**Screening crystals that contain oxygen for a chosen value of minimum direct gap**

Using evGW0@PBEsol in VASP 6.6.1, we calculate the minimum direct gap of 11 crystals that contain oxygen one at a time until one reaches 6.6 eV, within 0.1 eV. The crystal structures had been relaxed beforehand with a different method, HSE06.

The mean atomic mass is already known for every candidate and is listed below:

```json
[
  {"candidate": "WO3 (P6/mmm)", "mean atomic mass (u)": 57.96},
  {"candidate": "La2MgGeO6 (R-3)", "mean atomic mass (u)": 47.07},
  {"candidate": "ScAgO2 (P6_3/mmc)", "mean atomic mass (u)": 46.21},
  {"candidate": "La2MgTiO6 (R-3)", "mean atomic mass (u)": 44.60},
  {"candidate": "HfGeN2O (Cc)", "mean atomic mass (u)": 59.03},
  {"candidate": "Ba2HfTiO6 (P4mm)", "mean atomic mass (u)": 59.70},
  {"candidate": "Na2InH4O4F (P4/nmm)", "mean atomic mass (u)": 20.65},
  {"candidate": "Li8ZrSnO8 (Amm2)", "mean atomic mass (u)": 21.86},
  {"candidate": "Li8GeSnO8 (Amm2)", "mean atomic mass (u)": 20.83},
  {"candidate": "Y2CdSiO6 (R-3)", "mean atomic mass (u)": 41.43},
  {"candidate": "Na2InH4BrO4 (P4/nmm)", "mean atomic mass (u)": 25.73}
]
```

Among crystals that contain oxygen, a higher mean atomic mass has mostly gone together with a smaller minimum direct gap in earlier results. This trend, which we apply only within crystals that contain oxygen, guides our choice.

For the first candidate, HfGeN2O, the calculation gives 5.0 eV. That is too low, so the next candidate should have a lower mean atomic mass: Y2CdSiO6, with 41.43 u, which gives 5.8 eV. On a straight line through the last two points, the target corresponds to a mean atomic mass of about 23.83 u. We therefore take Na2InH4BrO4, whose mean atomic mass of 25.73 u is the closest left, and obtain 6.1 eV. Since the result is below the target, we turn to a crystal with a lower mean atomic mass, namely Na2InH4O4F (20.65 u). It gives 6.6 eV. The search is thus finished after four runs, since this crystal is the one we set out to find.